Tuning the volume per atom of WMoN2 (Pmma) by strain along [010] under uniaxial stress

Runs with r2SCAN in VASP determine at which strain along [010] under uniaxial stress the volume per atom of WMoN2 (Pmma) comes to 10.117 Å³, within 0.008 Å³. The settings open to calculation are 0, +1, +2 and +3 %, and no others.

First run at 0 %: 10.064 Å³. The value so far is too low. Since stretching a crystal usually gives it more volume, the next run uses +1 %, which gives 10.115 Å³. That is close enough to the target, so the search stops here.